We search 10 crystals that contain cobalt for a transverse speed of sound of 2.39 km/s, within 0.03 km/s, calculating one candidate after another with EAM in LAMMPS. We already have the volume per atom for all candidates from earlier calculations. Here they are.

| candidate | structure | volume per atom (Å³) |
|---|---|---|
| Fe3Co2Ni6Pd | Pm | 11.500 |
| CoCu2 | C2/m | 11.579 |
| FeCoPd | Imm2 | 12.664 |
| CoNiCu2 | I-4m2 | 11.376 |
| CoCuPt2 | P2/m | 12.862 |
| Fe2Co2NiPd3 | P2/m | 12.792 |
| Fe2CoPd | P2/m | 12.386 |
| Fe2CoAu | Pmmm | 12.805 |
| Co3Ni2Cu3 | P2/m | 11.309 |
| CoCu3 | Pmmm | 11.653 |

For crystals that contain cobalt, earlier results point to a pattern: when the volume per atom is larger, the transverse speed of sound is mostly lower. We choose candidates with that in mind.

Starting with Fe2CoAu, we get 1.86 km/s. Since that is too low, we choose CoCu3, with a smaller volume per atom of 11.653 Å³, and obtain 2.49 km/s. Above the target, so a larger volume per atom is next: Fe2CoPd with 12.386 Å³. Result: 2.24 km/s. After three runs, the picture is this: the rule points to a volume per atom somewhere from 11.653 Å³ to 12.386 Å³, and we have no untried candidate inside that range. The nearest result came from CoCu3, with 2.49 km/s.